# Finding the share of Rh replaced by Ni that gives Rh3Te4 (C2/m) a chosen lattice parameter a

The question is which share of Rh replaced by Ni brings the lattice parameter a of Rh3Te4 (C2/m) to 12.90 Å within 0.05 Å. It is answered by runs with MACE-MPA-0 in MACE. The available settings are limited to 0, 33.3, 66.7 and 100 %.

The first run is at 33.3 % and gives 13.02 Å.

This is above the target. To learn which way to go, a second run is made at 66.7 %. It gives 12.75 Å. The settings 33.3 % and 66.7 % are neighbours. The target 12.90 Å lies between their results. Neither result is within the tolerance. The closest is 33.3 %, with 13.02 Å. A straight line between the two results reaches 12.90 Å at about 48 %.